**Shear strain between [1-100] and [11-20] required for a chosen mean nearest-neighbour distance in WMoSeS3 (P3m1)**

The aim is to find the shear strain between [1-100] and [11-20] at which WMoSeS3 (P3m1) has a mean nearest-neighbour distance of 2.404 Å to within 0.001 Å, using PET-OMAD-S+D3(BJ) in UPET. Only 0, +2.25, +4.5 and +6.75 % can be used as settings for the runs.

We started at +6.75 %, which gives 2.383 Å. Starting from an extreme setting gave a value below the target. That leaves only the settings on one side, and +4.5 % comes next, at 2.390 Å.

The last two points, joined by a straight line, meet the target at about 0.0 %. We used 0 %, the nearest setting, which gives 2.404 Å. That is within the tolerance of the target, so the search stops here.